### The number of layers required for a given band gap of GaSe (P6_3/mmc)

The question considered here is at which number of layers the band gap of GaSe (P6_3/mmc) reaches 1.30 eV, to within 0.04 eV. It is answered by calculations with PBE+D4 in VASP. Structural relaxation preceded these calculations and was carried out with PBE+D3(BJ). Calculations can be performed only at the following settings: 1, 2, 3 and 4 layers.

Starting at 4 layers, one obtains 1.18 eV. The next run uses 3 layers and gives 1.32 eV. It was chosen because the first run, at a setting at one end of the range, had given a value that was too low, which left only settings on one side. The result is thus close enough to the target, and the search is complete after two runs.